Target: a density of 7.236 g/cm³ for BaSnO3 (cubic perovskite), within 0.010 g/cm³. Setting: biaxial strain in the (111) plane. Method: N12-SX in VASP. For this, the options are -3, -2, -1 and 0 %, with nothing outside that list.

At 0 %, the first result is 7.136 g/cm³. The current value is too low. It is known that stretching a crystal usually lowers its density, so −2 % is the sensible next setting. It gives 7.335 g/cm³.

The last two runs, joined by a straight line, suggest about −1.0 %. At −1 %, the nearest setting on offer, the result is 7.237 g/cm³. This is close enough to 7.236 g/cm³, and the search ends.